Which of 16 films with (110) faces that contain selenium has an ionisation energy of 5.92 eV within 0.10 eV is determined by r2SCAN calculations in the unnamed plane-wave code, one candidate at a time. Earlier calculations give the mean nearest-neighbour distance of each candidate, listed below.

```
candidate        crystal structure                    film  mean nearest-neighbour distance (Å)
La2SeNF(110)                  C2/m                  11.4 Å                               2.4609
AlAgSe2(110)                 I-42d                   4.3 Å                               2.3911
InAgSe2(110)                 I-42d                   6.6 Å                               2.5575
Pb2SeS(110)                   P4mm                  15.3 Å                               2.8263
NaLuSeS(110)                I4_1md                  11.9 Å                               2.6603
SnSeS(110)                    Imma                   5.3 Å                               2.5212
Pb7SeS6(110)                  C2/m                   8.3 Å                               2.7139
Bi2SeO6(110)                  Ccce                   8.0 Å                               1.8853
Rb2Se(110)            antifluorite                  11.5 Å                               3.4054
CuBSe2(110)                  I-42d                   7.4 Å                               2.1047
BaSe(110)                rock salt                  13.9 Å                               3.2140
Pb7Se2S5(110)                 C2/m                   8.2 Å                               2.7409
CdSn4Se5(110)                 I4/m                  13.2 Å                               2.7307
PdAsSe(110)                  P2_13                   4.3 Å                               2.4040
Sn3TeSe3S2(110)                  –  8 Å, Te at the surface                               2.5958
BiAsSe(110)                   Pnma                   5.2 Å                               2.5476
```

The choice is guided by earlier results for films with (110) faces that contain selenium: where the mean nearest-neighbour distance is larger, the ionisation energy is mostly lower.

The search begins with Pb7Se2S5(110), at 4.90 eV.

Since the value falls short of the target, AlAgSe2(110) follows, with a smaller mean nearest-neighbour distance (2.3911 Å) and a result of 6.42 eV.

A straight line through the last two results puts the target at a mean nearest-neighbour distance of about 2.5062 Å. Of those left, SnSeS(110) comes nearest (2.5212 Å) and gives 5.94 eV.

The result meets the target of 5.92 eV within tolerance, and the search ends with this crystal after three runs.